### Finding the biaxial strain in the (001) plane at which NaLaTi2O6 (I-42m) has the desired volume per atom

For NaLaTi2O6 (I-42m), the biaxial strain in the (001) plane is sought at which the volume per atom equals 11.297 Å³ to within 0.040 Å³. The calculations use PBEsol in CP2K. The runs are restricted to the settings -2.4, -1.2, 0, +1.2 and +2.4 %. Intermediate values cannot be computed.

At 0 %, the first calculation yields 11.458 Å³. It is known that stretching a crystal usually gives it more volume. With the current value too high, this points to -1.2 % as the next setting, which gives 11.282 Å³. The target is 11.297 Å³, and this result falls within the tolerance. The search ends after two runs.